**A target band gap among crystals that contain thallium**

Using GPAW with HSE06@PBE, the workflow calculates the band gap of 12 crystals that contain thallium one by one until it finds a value of 1.6 eV, within 0.2 eV. A prior relaxation with PBEsol provided the crystal structures on which these calculations are based. For all candidates the mean atomic mass is known in advance, as the following table shows.

```
candidate,structure,mean atomic mass (u)
TlBiS2,R-3m,119
RbTlPtI6,F-43m,138
KTlCl2,P-3m1,79
TlBiTeSe,C2/m,155
NaTlCl2,P4/mmm,75
NaTlO2,R-3m,65
AlTlF4,I4/mcm,51
YTlSe2,R-3m,113
CsTlF2,P4/mmm,94
NaTl2RhF6,Fm-3m,65
TlBr,CsCl type,142
AlTlF4,P4/mmm,51
```

Among crystals that contain thallium, earlier results show that those with a higher mean atomic mass mostly have a smaller band gap. This guides the choice of the next candidate.

The first calculation, for NaTl2RhF6, yields 4.0 eV. With the last result too high, YTlSe2 is chosen next for its higher mean atomic mass of 113 u. Its calculation gives 1.7 eV. This crystal satisfies the target within the tolerance, which ends the search after two runs.